# Looking through crystals that contain selenium for a given transverse speed of sound

The question is which of 16 crystals that contain selenium has a transverse speed of sound of 1.82 km/s, within 0.03 km/s. I calculated the transverse speed of sound for one candidate at a time, with PBE in VASP 6.6.1. Earlier calculations give the volume per atom of each candidate. Here they are:

```
candidate    structure  volume per atom (Å³)
CdPb3Se4         Pm-3m                 28.57
Zn4HgTeSe4        Imm2                 26.10
La2Se2S          P-6m2                 35.11
SnSe2            Fd-3m                 28.18
Zn3CdTe2Se2       Cmm2                 28.01
ZnCd2SeS2         P3m1                 25.25
Te5Se               P2                 33.95
Be2HgTe2Se       I-4m2                 24.91
MgHgSe2           P3m1                 28.84
Ba4TeSe3         Pm-3m                 38.82
Zn4TeSe3         P-43m                 25.04
CdHg3Te2Se2       Cmm2                 33.59
Ba2Se3S             P1                 33.01
CdSnSeS         P4/mmm                 24.31
Cd4Te3Se         P-43m                 34.57
Ge2TeSe           R-3m                 24.87
```

Among crystals that contain selenium, a larger volume per atom mostly goes with a lower transverse speed of sound. That is what earlier results show. It guided my choice here.

The search began with Zn4HgTeSe4. That gives 1.98 km/s.

The value is too high. Next came SnSe2, with a larger volume per atom of 28.18 Å³. That gives 1.86 km/s.

Joining the last two results with a straight line, the target falls at a volume per atom of about 28.87 Å³. Of the remaining crystals, MgHgSe2 is closest, at 28.84 Å³. It gives 1.61 km/s.

Too low, so I picked CdPb3Se4, whose volume per atom is smaller at 28.57 Å³. Its result is 1.83 km/s.

The answer is CdPb3Se4, at 1.83 km/s.